Using VASP at the PBE level, I search for the biaxial strain in the (001) plane that brings the density of states near the Fermi level of WSiGe (Cmmm) to 0.243 states/eV per atom, with a tolerance of 0.005 states/eV per atom. For this question I was limited to -2.4, -1.2, 0, +1.2 and +2.4 %.

The initial run at 0 % gives a value of 0.196 states/eV per atom.

This is too low, and a single run does not show which direction to take, so I run a second calculation at -2.4 %. It gives 0.146 states/eV per atom.

Drawing a straight line through the two most recent results, I place the target at about +2.3 %. The calculation at +2.4 %, the closest setting available, yields 0.240 states/eV per atom.

This matches the target of 0.243 states/eV per atom within the tolerance, so I stopped the search after three runs.